**Screening crystals of four elements for a target effective electron mass**

Among 10 crystals of four elements, the aim is to find one whose effective electron mass is 0.13 mₑ, within 0.01 mₑ. Each candidate is calculated in turn with PBE using Quantum ESPRESSO. The following values of minimum direct gap come from earlier calculations on the candidates.

| candidate | structure | minimum direct gap (eV) |
|---|---|---|
| Al6Sb2As3P | P3m1 | 0.37 |
| Zn5TeSeS3 | Imm2 | 1.03 |
| Sc3AlGaN5 | R3m | 1.57 |
| Zn4CdTe2S3 | R3m | 0.33 |
| BeCdSi2P4 | I-4 | 1.45 |
| Y2GaInN4 | P-42m | 0.47 |
| Si2GeSnO8 | Pm | 2.03 |
| CaLiAlF6 | P-31c | 7.69 |
| Mg3HgSe2S2 | Pmm2 | 1.31 |
| Y2In3BN6 | Cm | 0.49 |

In earlier results for crystals of four elements, minimum direct gap and effective electron mass have mostly risen together, a larger minimum direct gap going with a larger effective electron mass. This helps decide which candidate to try.

The calculation for BeCdSi2P4, the first candidate, gives 0.35 mₑ. That is too high, so a crystal with a smaller minimum direct gap comes next: Zn4CdTe2S3, whose minimum direct gap is 0.33 eV. It gives 0.10 mₑ. Joining the last two results with a straight line points to a minimum direct gap of roughly 0.46 eV. Of those left, Y2GaInN4, at 0.47 eV, is nearest. It gives 0.21 mₑ. The result is above the target. The next candidate, Al6Sb2As3P, has a smaller minimum direct gap of 0.37 eV and gives 0.14 mₑ. This crystal is the one that was looked for, so the search ends after four runs.